Selecting among crystals with the zinc-blende structure by longitudinal speed of sound

This section follows a search through 13 crystals with the zinc-blende structure for a longitudinal speed of sound of 15.481 km/s, with a tolerance of 0.300 km/s, where each candidate was calculated in turn with PET-MAD-S 1.6 in UPET.

Known from earlier work, the volume per atom of each candidate appears in the table below.

<table>
<tr><th>candidate</th><th>volume per atom (Å³)</th></tr>
<tr><td>CuS</td><td>17.2</td></tr>
<tr><td>HgSe</td><td>29.8</td></tr>
<tr><td>BN</td><td>5.9</td></tr>
<tr><td>SiSn</td><td>27.4</td></tr>
<tr><td>ZnO</td><td>11.8</td></tr>
<tr><td>BAs</td><td>13.7</td></tr>
<tr><td>CuI</td><td>27.2</td></tr>
<tr><td>GaAs</td><td>22.8</td></tr>
<tr><td>SiGe</td><td>21.4</td></tr>
<tr><td>AlN</td><td>10.4</td></tr>
<tr><td>NbC</td><td>14.1</td></tr>
<tr><td>AgS</td><td>22.5</td></tr>
<tr><td>YP</td><td>31.1</td></tr>
</table>

Since earlier results for crystals with the zinc-blende structure mostly pair a larger volume per atom with a lower longitudinal speed of sound, candidates were chosen with this in mind. Starting with AgS, the calculation yields 3.891 km/s. To raise the value, the search moves to a smaller volume per atom and takes BN (5.9 Å³), which gives 15.590 km/s. This is the crystal that was sought, and the search ends here.